Finding the biaxial strain in the (001) plane that gives Al3GaAs2P2 (Pm) a chosen volume per atom

Using PBE in Quantum ESPRESSO, we look for the biaxial strain in the (001) plane at which the volume per atom of Al3GaAs2P2 (Pm) equals 22.9 Å³ to within 0.1 Å³. For this question the available settings are -1, 0, +1 and +2 %. Intermediate values cannot be run.

The first run, at 0 %, gives 22.2 Å³.

The result so far is too low, and stretching a crystal usually gives it more volume. On that basis the search continues with +2 %, which returns 22.8 Å³.

Since this is within the tolerance, we stop here.